For Mg4ZnCdO6 (Pm), the question is at which biaxial strain in the (001) plane the minimum direct gap reaches 3.16 eV, within 0.01 eV. Calculations with r2SCAN in the unnamed code answer it one run at a time. Only the following settings can be computed: -1, -0.5, 0, +0.5 and +1 %.

We begin at 0 %, which gives 3.19 eV. The value is above the target, but from one run we cannot yet tell which way the setting should change. A second run at -1 % gives 3.25 eV. If the result changed in a straight line, the target would lie at about +0.50 %. The run at +0.5 %, the nearest available setting, gives 3.16 eV. This result is within the tolerance, which brings the search to an end.